## Finding the biaxial strain in the (001) plane at which Fe2Si5 (P4/mmm) reaches a target density

Calculations with PBE in Quantum ESPRESSO are used to find the biaxial strain in the (001) plane at which the density of Fe2Si5 (P4/mmm) equals 4.522 g/cm³ within 0.020 g/cm³. Only the settings -3, -1.5, 0, +1.5 and +3 % are available for calculation, and no values in between can be run.

The search begins at -1.5 %, with a result of 4.634 g/cm³.

It is known that stretching a crystal usually lowers its density. Because the current value is too high, the next run used 0 % and obtained 4.524 g/cm³.

Since the result is within the tolerance, the search ends.